The question to be answered is at which pressure the volume per atom of TaMoN2 (P-6m2) reaches 10.903 Å³, within 0.010 Å³. It is answered by calculations with BLYP in SIESTA 5.4.2. The settings at which a calculation may be performed are restricted to 0, 2, 4 and 6 GPa.

The first run, at 6 GPa, gives 10.764 Å³.

The next setting is fixed by the observation that pressure lowers the volume per atom. As the present value is too low, the run is made at 2 GPa. It gives 10.904 Å³.

This value is accepted, as it lies within the tolerance of the target.